The target here is a mean nearest-neighbour distance of 2.2002 Å for Sc5GaN6 (C2/m), accepted within 0.0080 Å. Runs at different values of the share of Sc replaced by Al are calculated with PET-OMAD-S in UPET 0.3.1 until one meets it. The set of settings for which runs can be carried out is fixed to 0, 20, 60, 80 and 100 %.

The search starts at 100 %, where the result is 2.0284 Å. With the first run at the edge of the available settings already too low, the search can only continue in one direction. It proceeds to 60 %, where the result is 2.0667 Å. The last step helped without going far enough, so the search goes on to 20 %. There the result is 2.1514 Å. This is closer, but the target has not yet been reached. The next run continues in the same direction, at 0 %, and gives 2.1964 Å. With this result inside the tolerance, the workflow stops, having used four runs in total.